**Finding a target elastic constant C11 among crystals that contain indium**

We look for a crystal with an elastic constant C11 of 37.1 GPa, allowing 7.0 GPa, among 12 crystals that contain indium. One candidate at a time is calculated with MACE-MPA-0 in MACE.

Previous calculations provide the mean nearest-neighbour distance of each candidate. They are listed in the table below.

| candidate | structure | mean nearest-neighbour distance (Å) |
|---|---|---|
| AlInBi2 | R-3m | 3.02 |
| InNiCu | P3m1 | 2.56 |
| In2Co3Cu3Ag3Pd | P3m1 | 2.59 |
| Sc2Zr2GaIn | P-6m2 | 2.91 |
| InCuO2 | R-3m | 1.95 |
| InSn | CsCl type | 3.29 |
| InNi2Ag | F-43m | 2.69 |
| LiInSe | P4/mmm | 2.71 |
| In2Ni3Ag | P6/mmm | 2.64 |
| AlGaIn2Sb4 | P-4m2 | 2.74 |
| LiInAg6O4 | R-3m | 2.05 |
| Sc2AlInO6 | P-6m2 | 2.02 |

Earlier data on crystals that contain indium show a tendency that helps here. Those with a larger mean nearest-neighbour distance mostly have a lower elastic constant C11, and the next candidate is chosen accordingly.

For Sc2AlInO6, the first candidate, the calculated elastic constant C11 is 245.7 GPa. Because this is too high, we try InSn, which has a larger mean nearest-neighbour distance (3.29 Å), and obtain 38.9 GPa. This crystal is the one that was looked for, so the search ends here.